## Finding the biaxial strain in the (001) plane that gives ZrHfMo2Si2 (Pmc2_1) the wanted density

I looked for the biaxial strain in the (001) plane that brings the density of ZrHfMo2Si2 (Pmc2_1) to 8.91 g/cm³, within 0.02 g/cm³, using PBEsol in CP2K. The calculations can only be done at -1.6, -0.8, 0, +0.8 and +1.6 %. Any answer has to come from that set.

Starting at +1.6 %, the result is 8.57 g/cm³. The value so far is too low. Since stretching a crystal usually lowers its density, the next setting to try is +0.8 %, which gave 8.65 g/cm³. A straight-line fit to the last two runs points to about -1.80 %. The nearest setting is -1.6 %, with a result of 8.90 g/cm³. This one is inside the tolerance, which ends the search.